Using PBE in the unnamed code, we calculate the density of 9 crystals of space group R3m that contain fluorine one after another until one reaches 5.256 g/cm³ within 0.300 g/cm³.

For every candidate, the mean atomic mass is already known and appears in the following table.

```
candidate  mean atomic mass (u)
MoF2                         45
NaF                          21
LiSnF3                       37
Pt2F                        136
Zr2F                         67
Ba2F                         98
PbF2                         82
LuF4                         50
WF                          101
```

We rely on earlier results for crystals of space group R3m that contain fluorine, in which a higher mean atomic mass mostly accompanies a higher density, to select among the candidates. For LiSnF3, the first candidate, we obtain a density of 4.141 g/cm³. Since the result is too low, the next candidate has a higher mean atomic mass. For MoF2 (45 u), we obtain 5.519 g/cm³. This crystal therefore matches the target of 5.256 g/cm³, and the search stops after two runs.